**ZnGeO3 (R-3): reaching a target band gap by varying the thickness of a film with (10-11) faces**

The task is to find the thickness of a film with (10-11) faces at which ZnGeO3 (R-3) has a band gap of 1.750 eV. A deviation of 0.009 eV is allowed. Each run uses PBEsol in the unnamed code. The runs are limited to 4.1, 8.2, 12.4 and 16.5 Å.

We begin with 12.4 Å. This gives 1.724 eV. The value is too low. To find the direction, we try 4.1 Å. This gives 2.241 eV.

The results at 4.1 Å and 12.4 Å lie on either side of the target. A run at 8.2 Å, between them, gives 1.747 eV. This result matches 1.750 eV within the tolerance. So the search is complete.